The aim is to find, among 12 crystals of space group P4/mmm that contain oxygen, a crystal with a shear modulus of 39.8 GPa within 3.0 GPa. Candidates are calculated one after another with PBE in VASP.

The formation energy of each candidate is known from earlier calculations and is listed below.

```
candidate  formation energy (eV/atom)
ZrTiPb2O6                     -2.3670
CaZrSO2                       -2.6216
CaTiTeO2                      -1.9340
SrCaGe2O6                     -2.1736
Sr2ZrNbO6                     -3.0495
BaPbO2                        -1.7369
YPbPO                         -1.1779
LaAl2BiO6                     -2.6669
LaYAl2O6                      -3.2561
ZrGe2SnO6                     -1.5485
RbNaTa2O6                     -2.6142
Sr2ZrHfO6                     -3.3243
```

Earlier results indicate that, for crystals of space group P4/mmm that contain oxygen, the shear modulus is mostly lower where the formation energy is higher. The choice of candidates follows this pattern. Calculating Sr2ZrNbO6 first gives a shear modulus of 83.6 GPa. This is too high, so a crystal with a higher formation energy is tried next: SrCaGe2O6, whose formation energy is -2.1736 eV/atom. It gives 114.8 GPa. Against expectation, SrCaGe2O6 gives a value further from the target, so the formation energy is only part of the picture. The search continues. To bring the value down, the search moves to a higher formation energy. With -1.5485 eV/atom, ZrGe2SnO6 is chosen, and it gives 67.9 GPa. Since the value is too high, we turn to YPbPO, with a higher formation energy of -1.1779 eV/atom. The result is 41.3 GPa. That matches the target of 39.8 GPa, so this is the crystal that was sought.